### Which of the crystals of space group Cm has the minimum direct gap I am after

Question for this entry: which of the 10 crystals of space group Cm reaches a minimum direct gap of 2.859 eV (within 0.070 eV)? Each candidate gets its own PBE0@PBE calculation in GPAW 26.7.0. The crystal structures had been relaxed with PBE before these calculations. Candidates with their mean atomic mass, known in advance:

| candidate | mean atomic mass (u) |
|---|---|
| Al3GaIn2P6 | 47.18 |
| ZnCd2HgSe4 | 100.83 |
| Al3GaIn2As6 | 69.15 |
| Al3GaIn2Sb6 | 92.57 |
| GaInP2 | 61.62 |
| Si3Ge2C5 | 28.96 |
| Ga3SbAsP | 72.80 |
| Si4Ge | 36.99 |
| Zn3BeTe4 | 89.44 |
| Ga3InN4 | 47.50 |

I go by a trend among crystals of space group Cm: a higher mean atomic mass usually comes with a smaller minimum direct gap.

Candidate 1 is Si3Ge2C5. Result: 3.676 eV. That is too high, so next is a crystal with a higher mean atomic mass: Ga3InN4, at 47.50 u. It gives 2.597 eV. By a straight line through the last two points, the target lies at a mean atomic mass of about 43.00 u. Of the candidates left, Al3GaIn2P6 is closest with 47.18 u. It gives 2.827 eV. That matches 2.859 eV within tolerance, so I have my crystal.